Which pressure gives MgO (rock salt) the lattice parameter a we want?

Using PBE+D3 in Quantum ESPRESSO 7.5, I look for the pressure at which the lattice parameter a of MgO (rock salt) equals 4.19 Å, within 0.01 Å. You can choose among 0, 3, 6 and 9 GPa, since these are the settings at which runs can be done.

My first run, at 0 GPa, gives 4.22 Å. With the value too high, I look at what we know: pressure usually shortens the lattice parameters. This points me to 3 GPa, and that run gives 4.19 Å. That is within the tolerance, which ends the search.